## Locating a target band gap for BAs (zinc blende) by varying the biaxial strain in the (001) plane

The question is at which biaxial strain in the (001) plane the band gap of BAs (zinc blende) reaches 1.19 eV, to within 0.02 eV. Calculations with VASP at the PBE+D3 level are used to answer it. Calculations are, however, available only at 0, +0.75, +1.5 and +2.25 %, so the answer must be drawn from these settings alone.

The calculation at +0.75 % returns 1.03 eV.

This is too low, and a single run does not show in which direction to proceed, so a second run is made at 0 %. It gives 1.18 eV. The target of 1.19 eV is thereby met to within the tolerance, and the search stops here.